My question here is simple: what shear strain between [001] and [110] brings the minimum direct gap of Sr2HfTiO6 (I4/m) to 3.336 eV, give or take 0.005 eV? To find out, I ran LAK calculations in VASP 6.6.1. The geometries were relaxed beforehand, using HSE06. I could only run the calculations at 0, +1.5, +3 and +4.5 %, so the answer has to come from those settings.

I began with +4.5 %, which gives 3.281 eV. Because I had started at an extreme setting and fallen short, there was only one direction left to go. I moved to +1.5 % and obtained 3.369 eV. By a straight line through the last two points, the target should lie around +2.6 %. At +3 %, the nearest setting, the result is 3.334 eV. This falls within the tolerance, and I stopped there.